**Setting the mean nearest-neighbour distance of ZnSnBr6 (single layer) by adjusting the biaxial strain in its plane**

This page records a search for the biaxial strain in its plane at which the mean nearest-neighbour distance of ZnSnBr6 (single layer) comes to 2.6143 Å, with a tolerance of 0.0020 Å. All runs use PBEsol in GPAW. We can run calculations at 0, +1, +2 and +4 % and at no other settings.

Starting at 0 %, the result is 2.6026 Å. So far the result is too low, and we know that stretching a crystal usually moves its atoms apart. That points to +2 % as the next setting. It gives 2.6172 Å. The runs at 0 % and +2 % lie on either side of the target, so the next one is at +1 %, between them, giving 2.6096 Å. None of the available settings is within the tolerance. The target, 2.6143 Å, falls between the results for +1 % and +2 %, and these two are neighbours. Of the two, +2 % is closer, with 2.6172 Å. Drawing a straight line between the two results gives about +1.6 % for the target.